Goal: find, among 14 gallium vacancies in crystals that contain arsenic, a crystal whose defect formation energy is 3.51 eV give or take 0.09 eV. Method: PBE, code: VASP 6.6.1, one crystal per run.

Earlier calculations give the maximum shift of a host atom for each candidate, as listed below.

| candidate | crystal structure | defect | max. shift of a host atom (Å) |
|---|---|---|---|
| GaIn2As2P | Cm | Ga vacancy (next to 4 As), cell of 23 atoms | 0.429 |
| Al3Ga3As5N | Pmm2 | Ga vacancy (site 1 of 3), cell of 23 atoms | 0.346 |
| Ga4AsP3 | P-43m | Ga vacancy, cell of 31 atoms | 0.304 |
| AlGa2Sb2As | Imm2 | Ga vacancy (next to 4 Sb), cell of 29 atoms | 0.392 |
| Ga5As3P2 | I-4m2 | Ga vacancy (next to 4 P), cell of 29 atoms | 0.127 |
| Ga2In3As4P | R3m | Ga vacancy (site 1 of 2), cell of 29 atoms | 0.575 |
| Ga3SbAs2 | P3m1 | Ga vacancy (site 2 of 6), cell of 35 atoms | 0.280 |
| Al3GaAsP3 | Pmm2 | Ga vacancy, cell of 31 atoms | 0.051 |
| Ga4Sb3As | P3m1 | Ga vacancy (site 3 of 4), cell of 31 atoms | 0.359 |
| AlGa3AsP3 | R3m | Ga vacancy (site 3 of 3), cell of 31 atoms | 0.103 |
| Ga3Sb2As | P3m1 | Ga vacancy (next to 4 Sb), cell of 23 atoms | 0.354 |
| GaInAsP | R3m | Ga vacancy, cell of 27 atoms | 0.282 |
| GaIn3Sb2As2 | R3m | Ga vacancy, cell of 31 atoms | 0.405 |
| GaAlAs2 | R3m | Ga vacancy, cell of 27 atoms | 0.234 |

Among gallium vacancies in crystals that contain arsenic, a larger maximum shift of a host atom mostly goes with a lower defect formation energy, according to earlier results. This tells us where to look first.

First up is the Ga vacancy in Al3GaAsP3, with a result of 4.48 eV.

Above target, so we go to the Ga vacancy in GaAlAs2, whose maximum shift of a host atom is larger at 0.234 Å. Result: 3.51 eV.

The result lies within the tolerance, so this crystal is the one we wanted.